We used LAMMPS with rigid-ion Morse to work out which pressure gave ZrO2 (fluorite) a minimum optical phonon frequency of 449.27 cm⁻¹, allowing 1.00 cm⁻¹ either way. Only the settings 0, 1.5, 3 and 6 GPa are admissible for the calculations.

We started at 0 GPa and got 435.83 cm⁻¹.

That first run, at the outermost setting, gave a value that was too low. Nothing lay past it, so we went the other way to 3 GPa, and the result was 448.70 cm⁻¹. This result was close enough to the target of 449.27 cm⁻¹, and the search ended after two runs.